Finding the biaxial strain in the (001) plane that gives HfTiO4 (I-4m2) a chosen band gap

At which biaxial strain in the (001) plane does the band gap of HfTiO4 (I-4m2) come to 3.710 eV, within 0.020 eV? Calculations with HSEsol in VASP 6.6.1 answer this. Before these calculations, all structures had been relaxed with LDA. Runs are available only at the following settings: 0, +0.8, +1.6 and +2.4 %.

Starting at 0 %, the calculation gives 3.761 eV.

A first run at the edge of the range gave too high a value. There is nothing further out to try, so the search moves inward to +0.8 %, which yields 3.677 eV. The search ends without a match. Settings 0 % and +0.8 % are neighbours, and the target of 3.710 eV falls between their results, yet both miss the tolerance. The nearer one is +0.8 %, which gives 3.677 eV. Drawing a straight line between the two results puts 3.710 eV at roughly +0.49 %.